Goal: a bulk modulus of 144.39 GPa for ZnO (zinc blende), within 0.60 GPa, by varying the biaxial strain in the (001) plane. All runs use PBEsol in Quantum ESPRESSO. Each run must use one of the following settings: -2, -1, 0, +1 and +2 %.

At 0 %, the first calculation gives 146.95 GPa. This is too high, and one run does not show which way to go, so a second run is made at −1 %. It gives 149.89 GPa.

From a straight line through the last two results, the target lies near +0.9 %. At +1 %, the closest available setting, the result is 144.10 GPa. This is within the tolerance, so the search ends.